At which strain along [0001] under uniaxial stress does the volume per atom of TiSiC2 (R3m) reach 11.86 Å³, within 0.01 Å³? Calculations with PET-OMat-S in UPET answer this. Runs are available only at -2, -1, 0, +1 and +2 %.

The run at 0 % comes first and gives 11.93 Å³.

The current value is too high. Stretching a crystal usually gives it more volume, so −1 % is the next choice, and it gives 11.87 Å³. The target, 11.86 Å³, is met within tolerance, and the search ends.